I want to find the biaxial strain in the (001) plane at which the density of BaCaW2O8 (I-4) reaches 6.38 g/cm³, within 0.01 g/cm³, using PBEsol calculations in VASP 6.6.1. For this, I am restricted to runs at -1.5, -1, -0.5 and 0 %.

The first run, at 0 %, gives 6.29 g/cm³. The current value is too low, and stretching a crystal usually lowers its density. That points me to -0.5 %, which came out at 6.32 g/cm³. The linear estimate from the last two runs is about -1.50 %. I used -1.5 %, the closest setting, and got 6.38 g/cm³. Good enough: the result is within tolerance, and I made three runs in total.